Using HSE06@PBE in GPAW 26.7.0, we will calculate the band gap of 12 crystals that contain sulfur one by one until we find one at 3.4 eV, allowing a deviation of 0.1 eV. One detail to keep in mind is that the crystal structures were relaxed with PBE before these calculations were made.

Before starting, here is the mean atomic mass of each candidate, which is already known.

```json
[
  {"candidate": "MgPbSeS", "structure": "Pmm2", "mean atomic mass (u)": 85.6},
  {"candidate": "Zn4S3O", "structure": "P-43m", "mean atomic mass (u)": 46.7},
  {"candidate": "Be2SeS", "structure": "P-4m2", "mean atomic mass (u)": 32.3},
  {"candidate": "CsLiS2", "structure": "P3m1", "mean atomic mass (u)": 51.0},
  {"candidate": "Mo2TeSO12", "structure": "I4mm", "mean atomic mass (u)": 34.0},
  {"candidate": "Cd10TeSe8S", "structure": "C222", "mean atomic mass (u)": 95.8},
  {"candidate": "WSBr", "structure": "F-43m", "mean atomic mass (u)": 98.6},
  {"candidate": "La2PbS4", "structure": "I-42d", "mean atomic mass (u)": 87.6},
  {"candidate": "AlGaS3", "structure": "R32", "mean atomic mass (u)": 38.6},
  {"candidate": "MgPb2SeS2", "structure": "P3m1", "mean atomic mass (u)": 97.0},
  {"candidate": "Zn2CdS3", "structure": "Imm2", "mean atomic mass (u)": 56.6},
  {"candidate": "CaS", "structure": "rock salt", "mean atomic mass (u)": 36.1}
]
```

For crystals that contain sulfur, earlier results show a common pattern: when the mean atomic mass is higher, the band gap is mostly smaller. Let's use that to pick candidates.

Starting with AlGaS3, the calculation yields 2.2 eV. Because the result is too low, we choose Be2SeS, whose mean atomic mass of 32.3 u is lower. Its result is 3.4 eV. That value is close enough to the target of 3.4 eV, and this crystal is the one the search was after. It took two runs.